For Ta2O5 (Cmmm), the share of O replaced by N is varied until the lattice parameter c comes to 3.917 Å within 0.001 Å, with each run calculated by CHGNet 0.3.0 in the chgnet package. For now, the runs are limited to the settings 0, 5, 10 and 20 %.

A first run at 0 % comes out at 3.890 Å. Too low at the extreme setting means the remaining settings are all on one side. The next run uses 10 % and returns 3.907 Å. From the last two runs, a straight line puts the target at about 15.9 %. Closest to that is 20 %, with a result of 3.917 Å. That is close enough to 3.917 Å, and the search stops after three runs.